# Searching among crystals that contain silicon for a prescribed density

Which of 11 crystals that contain silicon has a density of 5.2 g/cm³, within 0.2 g/cm³? We calculate the density one candidate at a time with r2SCAN in the unnamed plane-wave code.

Known values of mean atomic mass for the candidates are as follows.

| candidate | mean atomic mass (u) |
|---|---|
| NbSiO4 (Cmmm) | 30.8 |
| LuRu2Si2 (I4/mmm) | 86.7 |
| MgZnSiS4 (Imma) | 35.1 |
| In2CdSiO6 (R-3) | 46.6 |
| Ni2Pt2SiGe3 (Pm) | 94.2 |
| Si2GeSnO8 (Cmmm) | 31.3 |
| SiSn3 (P-4m2) | 96.1 |
| SiGe4 (Imm2) | 63.7 |
| Si4GeSnO12 (C222) | 27.5 |
| ZrHfTi2Si4 (Pm) | 59.7 |
| TiSi3O8 (I-42d) | 21.7 |

Among crystals that contain silicon, previous calculations indicate that those with a higher mean atomic mass tend to have a higher density. The search uses this trend.

The first candidate is TiSi3O8, with a density of 2.0 g/cm³. This is too low, so a crystal with a higher mean atomic mass follows: ZrHfTi2Si4, with 59.7 u. It gives 6.2 g/cm³. A straight line through the last two results puts the target at a mean atomic mass of about 50.7 u. Of the remaining candidates, In2CdSiO6 comes nearest (46.6 u) and gives 6.8 g/cm³. The result for In2CdSiO6 moved away from the target, against the rule of thumb, so mean atomic mass does not account for everything. To lower the result, the search moves to a lower mean atomic mass with NbSiO4 (30.8 u), which gives 5.3 g/cm³. No further candidates need to be examined, since this crystal meets the tolerance.